The question addressed here is which share of Br replaced by Cl gives AgBr (rock salt) a refractive index of 2.22, to within 0.01. Runs are carried out with PBE in VASP. Only the settings 0, 25, 50, 75 and 100 % are available for these runs.

A first calculation at 50 % returns 2.32. This is above the target, and a single run does not show which way to move, so a second run is made at 75 %. It gives 2.27.

The last two points, joined by a straight line, meet the target at around 100 %. Taking the nearest available setting, 100 %, the result is 2.22. The result is within tolerance, which concludes the search.